I now ask what biaxial strain in the (100) plane brings the density of ZrAg (P4/nmm) to 8.301 g/cm³, allowing a tolerance of 0.005 g/cm³. To find out, I carried out a series of r2SCAN calculations in the unnamed plane-wave code. Calculations are available only at the following settings: -1.5, -1, -0.5 and 0 %.

I started the search at 0 %, where the value comes out as 8.264 g/cm³. It is known that stretching a crystal usually lowers its density. With the current value too low, this points me towards −0.5 %, where the result is 8.298 g/cm³. That is close enough to 8.301 g/cm³, and the search is complete.